**Screening films that contain indium for a chosen value of surface energy**

Among 13 films that contain indium, I searched for one with a surface energy of 0.60 J/m², to within 0.03 J/m², calculating candidates one by one with SevenNet-0+D3(BJ) in SevenNet.

I list the mean nearest-neighbour distance of each candidate here, as known from earlier calculations.

| candidate | crystal structure | film | mean nearest-neighbour distance (Å) |
|---|---|---|---|
| AlInO3(100) | C2/m | 18.9 Å | 1.852 |
| GaInO3(0001) | R-3 | 9.4 Å | 1.998 |
| GaInAsP(11-20) | P3m1 | 8.1 Å | 2.435 |
| ScAlInN3(11-20) | P3m1 | 9.4 Å | 2.034 |
| Al2InAs2P(010) | Cm | 6.1 Å | 2.404 |
| InGaZnO4(11-20) | R3m | 6.7 Å | 1.950 |
| CaIn2P2(11-20) | P6_3/mmc | 6.0 Å | 2.597 |
| Sc3AlIn2N6(100) | C2/m | 20.3 Å | 2.162 |
| Ga2In3Sb5(100) | C2 | 20.1 Å | 2.749 |
| Al2Ga2InP5(100) | Imm2 | 5.9 Å | 2.362 |
| InP(110) | zinc blende | 12.5 Å | 2.531 |
| InCuO2(11-20) | P6_3/mmc | 6.6 Å | 1.905 |
| GaIn2As3(010) | Cc | 12.6 Å | 2.514 |

Earlier results for films that contain indium show that those with a larger mean nearest-neighbour distance mostly have a lower surface energy. I use this to guide the choice. For InGaZnO4(11-20), the first candidate, I get 1.19 J/m². To bring the value down I go to a larger mean nearest-neighbour distance: Al2InAs2P(010) at 2.404 Å gives 0.84 J/m². The last two results define a straight line that reaches the target at a mean nearest-neighbour distance of about 2.715 Å. Of the candidates not yet calculated, Ga2In3Sb5(100) (2.749 Å) is closest, and its result is 0.61 J/m². This is the crystal I was looking for.